# Tuning FeNi3 (Cu3Au type) to a set lattice parameter a through the pressure

The lattice parameter a of FeNi3 (Cu3Au type) depends on the pressure. Which pressure gives 3.451 Å, within 0.002 Å? PBEsol calculations in VASP are used to find out. Runs are available only at 0, 2.5, 5 and 7.5 GPa.

First run: 0 GPa, giving 3.487 Å. So far the value is too high. The search moves to 5 GPa because pressure usually shortens the lattice parameters. Result: 3.462 Å. A linear estimate from the last two runs puts the target at about 7.2 GPa. The next run is at 7.5 GPa, the nearest setting. Result: 3.451 Å. This is within the tolerance. The search ends.